### Finding the biaxial strain in the (001) plane that gives SiGeO4 (Cmmm) a set maximum zone-centre phonon frequency without LO shift

We want the biaxial strain in the (001) plane at which the maximum zone-centre phonon frequency without LO shift of SiGeO4 (Cmmm) reaches 871.70 cm⁻¹, within 2.00 cm⁻¹. PBEsol calculations in VASP answer this. The runs exist for 0, +0.8, +1.6 and +2.4 %, and for no other settings.

The search starts at +0.8 %, with a result of 856.02 cm⁻¹. This is below the target. We do not yet know the direction, so a second run at +1.6 % follows. It yields 841.68 cm⁻¹.

Fit a straight line to the last two points. It predicts the target at about -0.07 %. At 0 %, the nearest setting, we obtain 871.49 cm⁻¹. The result is within the tolerance, so no further run is needed.